Calculations with r2SCAN in GPAW 26.7.0 are used to determine the pressure at which Hf3C2 (P6_3/mmc) has a lattice parameter c of 16.2500 Å, to within 0.0100 Å. Calculations are available only at the following settings: 0, 1.5, 3 and 6 GPa.

A first calculation at 0 GPa gives a value of 16.3543 Å. The current value is too high, and the physics offers a clear guide here: pressure usually shortens the lattice parameters. Following this, the search turns to 3 GPa, where the value is 16.2262 Å.

The target lies between the results at 0 GPa and 3 GPa, so the next run is at 1.5 GPa, between the two. It gives 16.2885 Å. Between the adjacent settings 1.5 GPa and 3 GPa, the results enclose the target of 16.2500 Å, but each lies outside the tolerance, so no setting qualifies. The closest result, 16.2262 Å, comes from 3 GPa. A linear estimate puts the crossing at about 2.4 GPa.